Sought here is the share of Sc replaced by Al at which ScN (rock salt) attains a volume per atom of 11.1 Å³, within 0.1 Å³, as calculated with PBEsol in GPAW. Calculations can only be run at 0, 25, 50, 75 and 100 %.

With the first setting, 50 %, the value is 9.9 Å³.

Since the value is too low and the direction is not yet known, a second run follows at 0 %, giving 11.1 Å³.

Since the result falls within the tolerance of the target, the search ends.